For Ge3N4 (P6_3/m), the biaxial strain in the (0001) plane is varied until the density is within 0.02 g/cm³ of 5.14 g/cm³. The runs use SevenNet-0 in SevenNet 0.13.0. No runs can be made at settings other than -1.2, 0, +1.2 and +2.4 %.

The initial run is at 0 %. It gives 5.11 g/cm³. The value so far is too low. Since stretching a crystal usually lowers its density, the next setting is −1.2 %, which gives 5.20 g/cm³. The search ends without a setting inside the tolerance. Of the two neighbours −1.2 % and 0 %, which bracket 5.14 g/cm³, the closer result comes from 0 %, with 5.11 g/cm³. Interpolating linearly between them gives about −0.4 %.